At what pressure does the lattice parameter c of Ni5AuSn6 (R-3) reach 15.030 Å, to within 0.020 Å? We answer this with r2SCAN+rVV10+SOC calculations in the unnamed plane-wave code. Since calculations could be done at 0, 4, 8 and 12 GPa only, the question must be answered among these values.

The first run, at 0 GPa, gives 15.257 Å. At present the result is too high. We know that pressure usually shortens the lattice parameters, and this points towards 8 GPa. That setting gives 15.019 Å. We have thus reached 15.030 Å within the tolerance, and the search finishes here.